This memo describes a search among 8 sodium-doped crystals for one with a change in volume per atom of 1.9 %, within 0.1 %. Candidates are calculated one by one with r2SCAN in the unnamed plane-wave code.

Earlier calculations provide the distance to the site's neighbours for each candidate. These values are given in the following table.

| candidate | crystal structure | defect | mean distance to neighbours (Å) |
|---|---|---|---|
| FeNi3 | Cu3Au type | Na-doped, cell of 32 atoms | 2.57 |
| Cu2HgSnTe4 | I-42m | Na-doped, cell of 32 atoms | 2.93 |
| HfW2 | cubic Laves | Na-doped, cell of 24 atoms | 3.19 |
| MoN | P6_3mc | Na-doped, cell of 32 atoms | 2.23 |
| GaCuHg2Se4 | I-42m | Na-doped, cell of 32 atoms | 2.73 |
| SnS | Pnma | Na-doped, cell of 32 atoms | 2.80 |
| CdS | zinc blende | Na-doped, cell of 32 atoms | 2.66 |
| Ta2O5 | C2/c | Na-doped, cell of 28 atoms | 2.25 |

Previous results for sodium-doped crystals suggest that a larger distance to the site's neighbours is mostly accompanied by a smaller change in volume per atom. The next candidate is chosen on this basis.

The search begins with Na-doped Ta2O5. Its change in volume per atom is calculated as 3.9 %. To lower the result, the next crystal has a larger distance to the site's neighbours: Na-doped CdS, at 2.66 Å. Its calculation gives 0.5 %. The linear estimate based on the last two results corresponds to a distance to the site's neighbours of approximately 2.49 Å. The next candidate is therefore Na-doped FeNi3, with 2.57 Å, which gives 1.9 %. Na-doped FeNi3 meets the target with 1.9 %, after three runs.